The target is a volume per atom of 15.40 Å³, with a tolerance of 0.80 Å³, and the candidates are 10 crystals of space group P3m1. Their volume per atom is calculated one by one with r2SCAN in VASP 6.6.1.

The following table gives the mean atomic mass of each candidate, which is known beforehand.

```
candidate    mean atomic mass (u)
CdHgSnSe3                   111.4
Ga2InSb3                    103.3
CoPt2W2Si4                  103.2
MgZn2TeSe2                   73.4
MgCu3O4                      34.9
Al3Sb2As                     66.6
SiSn                         73.4
ZrHfSiN3                     56.6
Cd4Hg2Se3S3                  98.7
GaIn5N6                      60.7
```

The choice was guided by a trend seen in earlier results for crystals of space group P3m1, namely that a higher mean atomic mass mostly comes with a larger volume per atom.

The search begins with Ga2InSb3, for which the calculation gives 31.02 Å³. Since the result lies above the target, the next candidate should have a lower mean atomic mass. This is ZrHfSiN3, with 56.6 u, and its calculation gives 10.45 Å³. A straight line through the last two results puts the target at a mean atomic mass of about 67.8 u. Of the remaining candidates, Al3Sb2As comes nearest, with 66.6 u, and it gives 27.26 Å³. By a linear estimate from the last two runs, the target lies at a mean atomic mass of about 59.5 u. The calculation for the nearest remaining candidate, GaIn5N6 with 60.7 u, gives 14.94 Å³. This value meets the target within the tolerance, so this crystal is the one being looked for.